## Tuning the density of BaSnO3 (cubic perovskite) through the biaxial strain in the (111) plane

For BaSnO3 (cubic perovskite), the goal is a density of 7.130 g/cm³, with a tolerance of 0.020 g/cm³. The setting to vary is the biaxial strain in the (111) plane, and each run is an r2SCAN calculation in VASP 6.6.1. The available runs cover -1.5, 0, +1.5 and +3 % and nothing in between.

At +1.5 %, the first calculation yields 6.989 g/cm³. It is known that stretching a crystal usually lowers its density. With the current value too low, the search moves to 0 % and obtains 7.139 g/cm³. The value meets the target of 7.130 g/cm³ within the tolerance. The search is complete after two runs. To hit 7.130 g/cm³ exactly, interpolation between the runs suggests a setting of about +0.09 %.